Tuning the volume per atom of FeNi (R-3m) by biaxial strain in the (0001) plane

This section asks which biaxial strain in the (0001) plane gives FeNi (R-3m) a volume per atom of 11.483 Å³, within 0.010 Å³, and answers it with EAM calculations in LAMMPS. Calculations can be done at 0, +0.5, +1 and +1.5 % and at no other setting.

The search begins at 0 %, with a result of 11.239 Å³. It is known that stretching a crystal usually gives it more volume. With the current value too low, the search continues at +0.5 %, which yields 11.323 Å³. The last two runs, joined by a straight line, point to about +1.45 %. At +1.5 %, the nearest setting available, the result is 11.488 Å³. This agrees with 11.483 Å³ to within the tolerance, and the search is complete.

All runs described in this section are collected in the following table in the order they were carried out.

| strain (%) | volume per atom (Å³) |
|---|---|
| 0 | 11.239 |
| 0.5 | 11.323 |
| 1.5 | 11.488 |